Sought is the share of Cr replaced by Co at which CrSBr (single layer) has a net spin moment per atom of 0.98 μB, within 0.04 μB. Calculations with r2SCAN in VASP are used. Relaxation of the crystal structures had been carried out with PBE in advance. Results can be obtained at 0, 25, 50 and 75 % and at no intermediate or additional settings.

A first run is made at 50 %, giving 0.50 μB. This is too low, and the direction is not yet known, so a second run is made at 75 %. It gives 0.25 μB. The linear estimate based on the last two runs is 2 %. Taking the nearest available setting, 0 %, yields 1.00 μB. Since the target is reached within the tolerance, the search is complete.